Which thickness of a film with (110) faces brings the ionisation energy of InSb (zinc blende) to 4.43 eV? We accept results within 0.01 eV. Each run is done with GPAW at the PBE level. Runs are only possible at 4.7, 9.4, 14.1 and 18.8 Å.

Starting point: 4.7 Å. This gives 4.64 eV. The opening run used one end of the settings. Its value is above what we want. Only the settings on one side can help now. With 14.1 Å, the result is 4.38 eV. The target lies between the results at 4.7 Å and 14.1 Å. So the next run is at 9.4 Å, between them. It gives 4.43 eV. The result falls within the tolerance. The search is done, with three runs in total.